The aim was to find the biaxial strain in the (110) plane that brings the volume per atom of TiCo3 (Cu3Au type) to 10.83 Å³, within 0.05 Å³. The calculations used PBEsol in the unnamed code. Calculations are available only at -3, -1.5, 0, +1.5 and +3 %.

The initial run at -3 % resulted in 10.63 Å³. So far the result is too low. It is known that stretching a crystal usually gives it more volume. The search therefore moves to -1.5 %. There the value is 10.83 Å³. This meets the tolerance. In total, the search required two runs.